# Searching crystals that contain zirconium for a target elastic constant C11

Search over 11 crystals that contain zirconium. Target elastic constant C11: 371 GPa within 9 GPa. Each candidate is a separate PET-OMat-S calculation in UPET. For each candidate, the formation energy is already known from earlier calculations. The values are:

```
candidate  structure  formation energy (eV/atom)
Zr5C2N3         R-3m                     -1.4977
ZrNb2CN2        P3m1                     -1.0337
ZrTiIrMo       F-43m                     -0.5415
ZrNb4CrN6       P3m1                     -0.9872
ZrSe       NiAs type                     -1.3028
ZrWN            P3m1                     -0.6725
ZrInIr4        F-43m                     -0.3324
Zr2TaC2     P6_3/mmc                     -0.6715
Zr3Hf2Pb       P-6m2                     -0.0280
ZrRu       CsCl type                     -0.6522
Zr5AuSn3    P6_3/mcm                     -0.6099
```

Known trend for crystals that contain zirconium: as formation energy rises, elastic constant C11 mostly falls. The choice of candidates follows this.

ZrRu is calculated first. It gives 344 GPa. The result is below the target. Zr2TaC2 has a lower formation energy (-0.6715 eV/atom) and is tried next. It gives 332 GPa. Unexpected: Zr2TaC2 ends up further from the target. The formation energy is not the whole story. The search continues. Since the value is below the target, a candidate with a lower formation energy follows: ZrWN, at -0.6725 eV/atom. Result: 366 GPa. This is the crystal that was looked for. The search ends here.